### Searching crystals of space group P3m1 for a wanted density

The question is which of 11 crystals of space group P3m1 reaches a density of 14.6 g/cm³ within 0.4 g/cm³. Each candidate gets its own PBEsol calculation in the unnamed plane-wave code.

Below are the candidates with their known mean atomic mass.

| candidate | mean atomic mass (u) |
|---|---|
| RbGaSbH | 69.5 |
| V3W4N7 | 70.4 |
| Si7PbC8 | 31.2 |
| MgHg3S4 | 94.3 |
| SiGe | 50.4 |
| InAu2Pd | 153.8 |
| SiGeSn | 73.1 |
| HfNbW2N4 | 86.9 |
| Ta2NbSiC4 | 66.4 |
| TiTaSi | 85.6 |
| Al2InAs2P | 58.3 |

Earlier results for crystals of space group P3m1 show that those with a higher mean atomic mass mostly have a higher density. I use this to guide the choice. The first run, on HfNbW2N4, gives 13.8 g/cm³. The result is too low. Next is MgHg3S4, whose mean atomic mass is higher at 94.3 u, and it gives 6.3 g/cm³. MgHg3S4 did not behave as the rule of thumb predicts and moved the value away from the target. I conclude that the mean atomic mass is not everything and continue. To bring the value up I go to a higher mean atomic mass: InAu2Pd at 153.8 u gives 14.6 g/cm³. This is the crystal I was looking for.